Which pressure brings the lattice parameter c of Si7SnC8 (Cm) to a set value

Using PET-OMat-S+D3(BJ) in UPET, we calculate the lattice parameter c of Si7SnC8 (Cm) at several values of the pressure until it reaches 5.3951 Å, within 0.0050 Å. Here the available settings are 0, 3, 6 and 9 GPa, and results exist for no others.

A first calculation at 9 GPa yields 5.3575 Å.

We know that pressure usually shortens the lattice parameters. With the value so far too low, this tells us to continue with 6 GPa, and that run yields 5.3810 Å.

Drawing a straight line through the last two results, we expect the target near 4.2 GPa. We therefore run at 3 GPa, the closest available setting, and obtain 5.4058 Å.

The search therefore stops without success. The results for 3 GPa and 6 GPa, two neighbouring settings, enclose 5.3951 Å, but neither is within the tolerance. We report 3 GPa as the closest, with 5.4058 Å, and note that a straight line between the two results reaches the target at about 4.3 GPa.